My question here is simple: what biaxial strain in the (100) plane brings the mean nearest-neighbour distance of LiC (Immm) to 1.709 Å, give or take 0.001 Å? To find out, I ran PBEsol calculations in CP2K 2026.2. Only the following settings could be computed: -2.25, -1.5, -0.75 and 0 %.

At −2.25 %, the result is 1.691 Å. So far the value was too low. It is well established that stretching a crystal usually moves its atoms apart, so the next setting to try was −1.5 %, and it gave 1.700 Å. Fitting a straight line to the last two runs points to about −0.75 %. The nearest setting, −0.75 %, gives 1.709 Å. This is within the tolerance, so the search is over.